## Finding a chosen formation energy among crystals that contain carbon

The target is a formation energy of −0.1945 eV/atom, within 0.0400 eV/atom. There are 13 crystals that contain carbon to choose from. Candidates are calculated one by one, using SevenNet-0 in SevenNet. Earlier calculations give the mean nearest-neighbour distance of each candidate. The table lists them.

```json
[
  {"candidate": "V4AsC2Cl (P-6m2)", "mean nearest-neighbour distance (Å)": 2.2092},
  {"candidate": "ZrTa5Si3C3 (Cm)", "mean nearest-neighbour distance (Å)": 2.2793},
  {"candidate": "ZrSi3C4 (P3m1)", "mean nearest-neighbour distance (Å)": 1.9153},
  {"candidate": "Hf2NbWC4 (C2/m)", "mean nearest-neighbour distance (Å)": 2.2396},
  {"candidate": "Nb2GeC (R-3m)", "mean nearest-neighbour distance (Å)": 2.3522},
  {"candidate": "ZrHfCN (P2/m)", "mean nearest-neighbour distance (Å)": 2.3082},
  {"candidate": "ErVC2 (R-3m)", "mean nearest-neighbour distance (Å)": 2.2114},
  {"candidate": "Ti4Ru2CN (P-3m1)", "mean nearest-neighbour distance (Å)": 2.2580},
  {"candidate": "ZrHfW2C4 (C2/m)", "mean nearest-neighbour distance (Å)": 2.2199},
  {"candidate": "ZrHf2C3 (P-3m1)", "mean nearest-neighbour distance (Å)": 2.3340},
  {"candidate": "WSi2C3 (P3m1)", "mean nearest-neighbour distance (Å)": 1.9058},
  {"candidate": "TiVCN (R3m)", "mean nearest-neighbour distance (Å)": 2.0821},
  {"candidate": "Si5C7 (Cm)", "mean nearest-neighbour distance (Å)": 1.7192}
]
```

The choice is guided by earlier results. In crystals that contain carbon, the mean nearest-neighbour distance and the formation energy mostly move in opposite directions. A larger mean nearest-neighbour distance points to a lower formation energy. The search begins with Si5C7. The formation energy is 0.4584 eV/atom. That is too high. So the next crystal should have a larger mean nearest-neighbour distance. The choice is ZrSi3C4, with a mean nearest-neighbour distance of 1.9153 Å. It gives −0.1681 eV/atom. The search ends here. This crystal is the one sought.